## Biaxial strain in the (001) plane as a route to a target strain normal to the plane in HfWO5 (Pm)

At what biaxial strain in the (001) plane does the strain normal to the plane of HfWO5 (Pm) reach 0.464 % within 0.090 %? Runs with PBE in SIESTA 5.4.2 settle this. Calculations are available only at -2, -1, +1 and +2 %, so the answer must be chosen from these settings.

The search begins at −2 % with a value of 1.045 %. The value so far is too high. Since a crystal that is stretched in a plane usually gets thinner across it, the next run uses +1 %, which gives −0.425 %. From a linear estimate based on the last two runs, the target should lie near −0.8 %. The run at −1 %, the nearest available setting, gives 0.455 %. The target of 0.464 % is thereby reached within the tolerance, after three runs in total.